Calculations with PBE in CP2K are used to identify the biaxial strain in the (0001) plane that brings the density of MoP (WC type) to 7.08 g/cm³, within 0.02 g/cm³. The set of permitted settings comprises -1.2, 0, +1.2 and +2.4 % and nothing beyond these.

The starting point is 0 %, which gives 7.21 g/cm³. It is known that stretching a crystal usually lowers its density. As the value at this stage is too high, the search proceeds to +2.4 %, which gives 6.97 g/cm³. A linear estimate based on the last two results places the target near +1.3 %. The run is therefore made at +1.2 %, the closest available setting, and yields 7.09 g/cm³. With this result the target of 7.08 g/cm³ is met within the tolerance, and the search is complete.